# The mean nearest-neighbour distance of BN (wurtzite) as a function of share of B replaced by Al

Using PET-MAD-S 1.6+D3(BJ) in UPET, we search for the share of B replaced by Al that gives BN (wurtzite) a mean nearest-neighbour distance of 1.6842 Å, within a tolerance of 0.0100 Å. In this set of calculations, runs are possible at 0, 25, 50, 75 and 100 % and nowhere in between.

The first run, at 0 %, gives 1.5567 Å. We started at the edge of the range and landed too low. From here the search can only go one way, so we try 25 %. This gives 1.5953 Å. A straight line through the last two runs reaches the target at about 83 %. The nearest available setting is 75 %, and it gives 1.7248 Å. The last two runs, joined by a straight line, point to roughly 59 %. We take 50 %, the nearest option, which gives 1.6574 Å. There is no setting that meets the target. It lies between the results for 50 % and 75 %, and neither is close enough. We keep 50 % as the closest, with 1.6574 Å, and note that a linear interpolation gives about 60 % for 1.6842 Å.